Sought here is a crystal among 9 crystals of space group P4/nmm with a mean nearest-neighbour distance of 3.0719 Å, within 0.0300 Å. Values come from PBE in Quantum ESPRESSO 7.5, one candidate at a time.

Already known for every candidate is its mean atomic mass, given here.

\begin{tabular}{lr}
\hline
candidate & mean atomic mass (u) \\
\hline
MgSnO2 & 43.8 \\
WO3 & 58.0 \\
WSe3 & 105.2 \\
SrSnN2 & 58.6 \\
WS3 & 70.0 \\
LaCoSi & 75.3 \\
TaAlN & 74.0 \\
TiBrCl & 54.4 \\
SnBrCl & 78.0 \\
\hline
\end{tabular}

For crystals of space group P4/nmm, a higher mean atomic mass has mostly gone with a larger mean nearest-neighbour distance in earlier results. The choice is guided by that.

First up: TaAlN, with a mean nearest-neighbour distance of 2.3205 Å. With the value too low, SnBrCl is tried next for its higher mean atomic mass of 78.0 u. Result: 3.0782 Å. With a result matching 3.0719 Å, this crystal is the one looked for. It took two runs.